We now ask at which strain along [0001] under uniaxial stress the minimum direct gap of GaAlN2 (P3m1) reaches 3.17 eV, to within 0.02 eV, and we answer this with calculations using LDA in SIESTA. Here the choice is limited: a run can be performed at -1, 0, +1 and +2 %, and at no other setting.

We begin at 0 %, where the calculation yields 3.08 eV. We are below the target and need a second point to see which way to go. At +1 % the calculation gives 2.97 eV. The straight line through the two most recent runs crosses the target at about -0.8 %. Taking the closest available setting, -1 %, we find 3.17 eV. Since this is within the tolerance of the target, the search ends at this point.